**Finding the strain along [001] under uniaxial stress at which MgZn4O5 (C2/m) has the desired minimum direct gap**

The task is to find the strain along [001] under uniaxial stress that gives MgZn4O5 (C2/m) a minimum direct gap of 2.306 eV within 0.004 eV. Each run is an r2SCAN calculation in VASP 6.6.1. We can run the calculations at 0, +0.75, +1.5 and +2.25 % and at no other setting.

A first calculation at 0 % returns 2.391 eV.
The first result, taken at the outermost setting, exceeded the target. The search can only move one way from there, so +0.75 % followed, giving 2.366 eV.
Drawing a straight line through the last two results gives roughly +2.55 %. The next run is at +2.25 %, the nearest available setting, and gives 2.309 eV.
With this result inside the tolerance, the search is complete after three runs.

For reference, this is the full list of runs, in the sequence they were carried out:

| strain (%) | minimum direct gap (eV) |
|---|---|
| 0 | 2.391 |
| 0.75 | 2.366 |
| 2.25 | 2.309 |